**Screening crystals of space group Cm for a chosen band gap**

There are 13 crystals of space group Cm to choose from. We want a band gap of 1.041 eV, with a tolerance of 0.100 eV. VASP 6.6.1 computes one candidate at a time with B3LYP. The crystal structures were relaxed beforehand with PBEsol.

We already know the mean atomic mass of every candidate. The table lists these values.

<table>
<tr><th>candidate</th><th>mean atomic mass (u)</th></tr>
<tr><td>Al4In4SbAs3P4</td><td>65</td></tr>
<tr><td>Sc2Al2GaSb5</td><td>82</td></tr>
<tr><td>Sc2FeBiO6</td><td>45</td></tr>
<tr><td>Sc3AlGaBN6</td><td>27</td></tr>
<tr><td>YSc2Ga3N6</td><td>39</td></tr>
<tr><td>GaInAsP</td><td>73</td></tr>
<tr><td>NbVO5</td><td>32</td></tr>
<tr><td>ScAl3N4</td><td>23</td></tr>
<tr><td>Sc2FeSbO6</td><td>36</td></tr>
<tr><td>ZnCd4Te5</td><td>115</td></tr>
<tr><td>GaAlN2</td><td>31</td></tr>
<tr><td>GaAl3N4</td><td>26</td></tr>
<tr><td>YSc2In3N6</td><td>51</td></tr>
</table>

We limit the rule to crystals of space group Cm. For these, earlier results show that a higher mean atomic mass mostly means a smaller band gap. The next candidate is chosen accordingly.

The first candidate is Sc3AlGaBN6. Its band gap comes out as 3.603 eV. The result lies above the target. So we move to a higher mean atomic mass. GaInAsP, with 73 u, gives 1.105 eV. The result meets 1.041 eV. So this crystal is the answer.